The aim is to find the strain along [001] under uniaxial stress at which the density of PdPt2IrSi4 (Pm) reaches 11.055 g/cm³, within 0.006 g/cm³. Calculations with MACE-MPA-0 in MACE 0.3.16 are used. Runs can be made at -1.5, 0, +1.5 and +3 % and at no other settings.

At +1.5 %, the first run yields 11.099 g/cm³. The current value is too high, and stretching a crystal usually lowers its density. The search therefore moves to +3 %, which yields 11.059 g/cm³. This lies within the tolerance, and the search is complete.